## A crystal with the chosen maximum atomic spin moment among films with (100) faces that contain oxygen

I am looking for a crystal among 9 films with (100) faces that contain oxygen whose maximum atomic spin moment is 2.56 μB, within 0.07 μB. Each candidate is calculated in turn with PBEsol in SIESTA 5.4.2. The density of states near the Fermi level of each candidate is known from earlier calculations and is listed below.

```
candidate	crystal structure	film	DOS within 0.2 eV of the Fermi level (states/eV per atom)
Cr2SeO3(100)	–	9 Å, Se at the surface	0.40
Cr2SO3(100)	–	9 Å, S at the surface	0.35
CoSb2O6(100)	P4_2/mnm	4.7 Å	0.44
VGeO4(100)	Cmmm	12.7 Å	0.25
BaFe2S2O(100)	Pmmn	7.7 Å	0.45
CrO2(100)	–	9 Å, O at the surface	0.36
TiVO4(100)	I-4m2	5.6 Å	0.33
CaVO3(100)	–	8 Å, O at the surface	0.28
VO2(100)	P4_2/mnm	9.1 Å	0.40
```

The choice is guided by earlier results for films with (100) faces that contain oxygen. In these, crystals with a higher density of states near the Fermi level mostly also have a larger maximum atomic spin moment.

The calculation for Cr2SeO3(100), the first candidate, gives 2.34 μB. The value falls short, so I move to CoSb2O6(100), where the density of states near the Fermi level is higher (0.44 states/eV per atom). It gives 2.60 μB. The search is complete after two runs, since this crystal is the one that was looked for.